### Searching crystals that contain zirconium for the desired elastic constant C33

Among 9 crystals that contain zirconium, the one with an elastic constant C33 of 485.4 GPa, within 20.0 GPa, was sought by calculating one candidate after another with SevenNet-0 in SevenNet. Known from earlier work, the volume per atom of each candidate appears in the table below.

```
candidate    structure  volume per atom (Å³)
ZrHfTiPb3O9       P3m1                14.197
SrZrTi2O6       P4/mmm                11.876
Zr4TiC2N3       I4/mmm                12.101
ZrHf3Mo2N6          R3                11.269
ZrHfCu6B          P4mm                13.456
ZrWN2             P3m1                11.040
Zr3Au4             R-3                20.045
Ca2ZrTiO6         P4mm                14.184
Mg2ZrTiO6           R3                11.199
```

Since earlier results for crystals that contain zirconium mostly pair a larger volume per atom with a lower elastic constant C33, candidates were chosen with this in mind.

Starting with ZrHfCu6B, the calculation yields 194.6 GPa. Since the result lies below the target, the next candidate has a smaller volume per atom. It is ZrWN2, at 11.040 Å³, and it gives 680.5 GPa. The two most recent results, joined by a straight line, point to a volume per atom near 12.010 Å³, and Zr4TiC2N3, with 12.101 Å³ the closest of those left, gives 477.8 GPa. The value is close enough to 485.4 GPa to identify this crystal as the one sought, after three runs.